We looked for a crystal with a density of states near the Fermi level of 0.44 states/eV per atom, give or take 0.01 states/eV per atom, among 11 crystals of space group Pm. Candidates were calculated one by one with r2SCAN+rVV10 in VASP. The structures used here come from an earlier relaxation with PBE+D3(BJ).

Here is the mean atomic mass of every candidate, known beforehand:

| candidate | mean atomic mass (u) |
|---|---|
| NbMoS4 | 52.8 |
| ZrSnSe2S2 | 72.0 |
| ReMoS4 | 68.4 |
| TiMoS4 | 45.3 |
| VGaSe2S2 | 57.1 |
| ZrPtTe2Se2 | 116.6 |
| ReWTe2S2 | 114.9 |
| ZrHfTe2Se2 | 113.8 |
| HfPtTe2Se2 | 131.1 |
| PdPtTe2Se2 | 119.1 |
| TaWSe2S2 | 97.8 |

In earlier results for crystals of space group Pm, the ones with a higher mean atomic mass have mostly had a lower density of states near the Fermi level. We use this to pick the next candidate.

The first candidate is ZrSnSe2S2, with a density of states near the Fermi level of 0.10 states/eV per atom. The result is below the target, so the next candidate should have a lower mean atomic mass. NbMoS4, with 52.8 u, comes out at 0.44 states/eV per atom. That matches the target of 0.44 states/eV per atom, so the search ends here.